We look for the pressure at which the lattice parameter a of SrCuO2 (Cmcm) reaches 3.232 Å within 0.020 Å, and answer this with PET-MAD-S 1.6 calculations in UPET. Only the settings 0, 5, 10, 15 and 20 GPa are open to calculation.

The first run, at 0 GPa, gives 3.594 Å. So far the result is too high, and pressure usually shortens the lattice parameters. The search therefore continues with 10 GPa and obtains 3.381 Å. A straight line through the last two runs reaches the target at about 17.0 GPa. The nearest available setting is 15 GPa, and it gives 3.299 Å. Drawing a straight line through the last two results, we expect the target at about 19.1 GPa. The nearest setting, 20 GPa, yields 3.226 Å. The result meets the target within the tolerance, and the search stops after four runs.